## A crystal of specified electron affinity from sheets that contain selenium

rev-vdW-DF2 calculations in VASP 6.6.1, one candidate at a time, seek an electron affinity of 5.312 eV (within 0.050 eV) among 12 sheets that contain selenium. All calculations use structures relaxed earlier with PBE+D3(BJ). The table lists the band gap of each candidate, as obtained in earlier calculations.

| candidate | form | band gap (eV) |
|---|---|---|
| MoSe2 | single layer | 1.56 |
| W2SeS3 | single layer | 1.82 |
| InSe | single layer | 1.55 |
| WMoSe4 | 5 layers | 0.85 |
| ReSeS | 2 layers | 1.26 |
| Zr2HfSe6 | 2 layers | 0.28 |
| HfSe2 | 5 layers | 0.33 |
| Bi2Te2Se | 3 layers | 0.36 |
| ZrHf3Se7S | 2 layers | 0.38 |
| MoSeS | single layer | 1.68 |
| Mo2SeS3 | single layer | 1.70 |
| ZrHf2Se6 | single layer | 0.43 |

For sheets that contain selenium, earlier results link a larger band gap mostly to a smaller electron affinity. The search uses this to choose candidates.

Starting with MoSeS gives 4.099 eV. To bring the value up, Bi2Te2Se with a smaller band gap (0.36 eV) is calculated next: 4.847 eV. This is too low, so a crystal with a smaller band gap comes next: Zr2HfSe6, with 0.28 eV. It gives 5.371 eV. Too high, hence a larger band gap. HfSe2, at 0.33 eV, gives 5.339 eV. With the result inside the tolerance of the target, this crystal is the one sought. The search took four runs.